Task: find the biaxial strain in the (001) plane at which the density of WSeS (Pm) reaches 9.521 g/cm³, within 0.030 g/cm³. Calculations with GFN1-xTB in tblite answer this. The answer must come from runs at -3.6, -2.4, -1.2 and 0 %, since these are the only settings that can be computed.

The first run, at 0 %, gives 9.138 g/cm³. The value is too low. Since stretching a crystal usually lowers its density, the next run uses −2.4 %, which gives 9.526 g/cm³. With this result inside the tolerance, the search ends. It took two runs.